For SrBiAsO6 (P312) I look for the biaxial strain in the (0001) plane that brings the volume per atom to 14.20 Å³ within 0.04 Å³. The runs are PBEsol calculations done in the unnamed plane-wave code. Calculations can be done at -2.4, -1.2, 0, +1.2 and +2.4 % and at no other settings.

A first calculation at -2.4 % yields 13.84 Å³. I next try 0 %, because the current value is too low and stretching a crystal usually gives it more volume. The run gives 14.20 Å³. This meets the target of 14.20 Å³ within the tolerance, so no further run is needed.